At which biaxial strain in its plane does the band gap of PbO (single layer) come to 2.48 eV, within 0.03 eV? This is determined here by calculations with PBE, carried out in PySCF. Only the settings -2, -1, 0, +1 and +2 % were available for the runs.

At 0 %, the first calculation gives a value of 2.59 eV. As the result is too high and the direction of change is not yet known, we try +1 % next and obtain 2.46 eV. That value is close enough to the target of 2.48 eV, and no further runs are needed. If one interpolates between the runs, 2.48 eV is obtained exactly at approximately +0.85 %.